Screening crystals of space group Amm2 for a target formation energy

Here we search 13 crystals of space group Amm2 for a formation energy of -1.35 eV/atom, allowing 0.10 eV/atom either way. Every calculation is a MACE-MPA-0 run in MACE, made for one candidate before moving on.

For each candidate the mean nearest-neighbour distance has been calculated before, and the values are listed in the table.

```
candidate   mean nearest-neighbour distance (Å)
ZrHf3N2                                   2.239
KYHf2O6                                   2.149
Ta2CS                                     2.185
In3BAs4                                   2.404
InAs3Se2O4                                2.239
Si4Ge3C                                   2.175
AlGaIn6P8                                 2.576
CdAu2GeSe4                                2.539
ZrTi3N4O2                                 1.914
Ga3Au                                     2.730
ScHf5FeSb2                                2.787
CaTiO3                                    1.976
GaIn3P4                                   2.494
```

Previous results for crystals of space group Amm2 suggest that a larger mean nearest-neighbour distance generally accompanies a higher formation energy. The choice of candidate is guided by this.

The search opens with In3BAs4, which gives 0.03 eV/atom. Since the value is too high, we choose KYHf2O6, with a smaller mean nearest-neighbour distance of 2.149 Å, and obtain -3.37 eV/atom. Since the value is too low, we choose ZrHf3N2, with a larger mean nearest-neighbour distance of 2.239 Å, and obtain -1.29 eV/atom. So this is the crystal we were seeking, and no further candidates need be examined.